# The pressure of SnSe2 (CdI2 type) and the isotropic strain that delivers it

The question is simple: for which isotropic strain does the pressure of SnSe2 (CdI2 type) come to -1.2 GPa, within a margin of 0.2 GPa? Calculations with PBE+D3(BJ) in the unnamed plane-wave code supply the answer. Any answer has to come from a short list, since runs are available at -1.5, -0.5, +1 and +1.5 % and nowhere in between.

A first calculation at -0.5 % comes out at 0.6 GPa. Because compressing the lattice raises the pressure, a value that is too high points towards +1.5 %. Running that setting yields -1.6 GPa. A linear estimate from the last two runs points to roughly +1.14 %, so the next run is at +1 %, the nearest available, giving -1.1 GPa. This falls within the tolerance of the target, and the search ends after three runs.